For MgZnSe2 (P6_3mc), the biaxial strain in the (0001) plane is sought at which the minimum optical phonon frequency comes to 38.3 cm⁻¹, with a tolerance of 0.5 cm⁻¹. The runs are PBE calculations performed in VASP. Calculations can be carried out only at 0, +1.2, +2.4 and +3.6 %.

Starting at 0 %, the calculation returns 32.2 cm⁻¹. The search began at an extreme of the available settings. The value obtained there was too low, which leaves only settings on one side. Of these, +2.4 % is taken next and gives 38.4 cm⁻¹.

Since this is within the tolerance, the search terminates here, having required two runs. From interpolation between the calculated points, a value of exactly 38.3 cm⁻¹ corresponds to about +2.36 %.